### Crystals of space group P-43m that contain nitrogen screened by volume per atom

Task: among 15 crystals of space group P-43m that contain nitrogen, find one with a volume per atom of 17.3 Å³ (tolerance 0.3 Å³). Method: PBE, in VASP, one candidate per run. Already available for all candidates is the mean atomic mass:

<table>
<tr><th>candidate</th><th>mean atomic mass (u)</th></tr>
<tr><td>B4N3</td><td>12.18</td></tr>
<tr><td>Zr3SN4</td><td>45.22</td></tr>
<tr><td>Ga4Bi3N</td><td>114.98</td></tr>
<tr><td>Mo4N</td><td>79.56</td></tr>
<tr><td>Zr3AlN4</td><td>44.59</td></tr>
<tr><td>Y3AlN4</td><td>43.72</td></tr>
<tr><td>MgSi4N</td><td>25.11</td></tr>
<tr><td>Si7N</td><td>26.33</td></tr>
<tr><td>LuAl3N4</td><td>38.99</td></tr>
<tr><td>V3AlN4</td><td>29.48</td></tr>
<tr><td>ZrTa3N4</td><td>86.26</td></tr>
<tr><td>Si5N3</td><td>22.81</td></tr>
<tr><td>B4As3N</td><td>35.25</td></tr>
<tr><td>Al4N3</td><td>21.42</td></tr>
<tr><td>YAl3N4</td><td>28.23</td></tr>
</table>

The choice is guided by earlier results for crystals of space group P-43m that contain nitrogen, in which those with a higher mean atomic mass mostly also have a larger volume per atom. The first candidate is V3AlN4. Its volume per atom: 10.8 Å³. Below the target, so the choice moves to a higher mean atomic mass. ZrTa3N4 (86.26 u) gives 17.2 Å³. This meets the target of 17.3 Å³, so the search ends with this crystal.